# Matching a target effective hole mass within crystals of space group R3m

This section searches 12 crystals of space group R3m for an effective hole mass of 0.32 mₑ, with a tolerance of 0.03 mₑ. The effective hole mass is calculated for each candidate in turn, with PBEsol in Quantum ESPRESSO. The following values of minimum direct gap come from earlier calculations on the candidates.

| candidate | minimum direct gap (eV) |
|---|---|
| ZnAlAsS | 1.16 |
| AlCuAsCl | 0.97 |
| Zn2Cd3Te5 | 0.68 |
| ScGaN2 | 2.32 |
| AlBiO3 | 2.80 |
| Zn3CdSeS3 | 1.42 |
| Ge4SnTe4S | 0.38 |
| Ga3InP4 | 1.01 |
| Si4Ge | 1.22 |
| AlInP2 | 1.52 |
| Si13Ge | 1.36 |
| ZnCd4Te5 | 0.61 |

The choice is guided by a trend seen in earlier results for crystals of space group R3m: those with a larger minimum direct gap mostly show a larger effective hole mass. The first candidate is Zn2Cd3Te5, with an effective hole mass of 0.16 mₑ. The result is below the target. The next candidate, AlCuAsCl, has a larger minimum direct gap of 0.97 eV and gives 0.33 mₑ. Since the value is within the tolerance, this crystal is the answer, and no further crystals need to be checked.